Among 14 crystals of space group R3m, we searched for one with a longitudinal speed of sound of 3.767 km/s to within 0.080 km/s. Each candidate was calculated in turn with PBEsol as implemented in VASP 6.6.1.

The following table lists the mean atomic mass, which is known for every candidate.

| candidate | mean atomic mass (u) |
|---|---|
| Al3GaSbAs3 | 62.1 |
| TaCu3SeS3 | 68.3 |
| MgSe | 51.6 |
| ScAl2GaN4 | 28.1 |
| GaCdAsSe | 84.0 |
| In5As2P3 | 81.7 |
| Rb2K2ZnP2 | 53.8 |
| ZnBeTeS | 58.5 |
| Sn2Pb3Se3S2 | 116.0 |
| BaTiS3 | 56.3 |
| CsGeBr3 | 89.1 |
| In5Sb3P2 | 100.1 |
| Al3GaSb2As2 | 68.0 |
| NaPTeSe | 65.1 |

Earlier results for crystals of space group R3m show that those with a higher mean atomic mass mostly have a lower longitudinal speed of sound. This trend guides the choice of candidates. For the first candidate, CsGeBr3, the longitudinal speed of sound came out as 2.671 km/s. With the result below the target, we turned to TaCu3SeS3, whose mean atomic mass of 68.3 u is lower. It yielded 3.798 km/s. It is therefore the crystal that was looked for. The search required two runs.